**Search over strain along [110] under uniaxial stress for a prescribed transverse strain of Si3GeC2 (I-4m2)**

We sought the strain along [110] under uniaxial stress at which the transverse strain of Si3GeC2 (I-4m2) reaches 0.46 %, within 0.04 %, using PBEsol calculations in VASP. Runs are available at -1.6, -0.8, +0.8 and +1.6 % and at no other settings.

The first run, at −0.8 %, gives 0.22 %. The current value is too low. As a crystal that is stretched in one direction usually shrinks across it, the appropriate next setting is −1.6 %, and this yields 0.45 %. With the target of 0.46 % now matched within the tolerance, the search ends after two runs.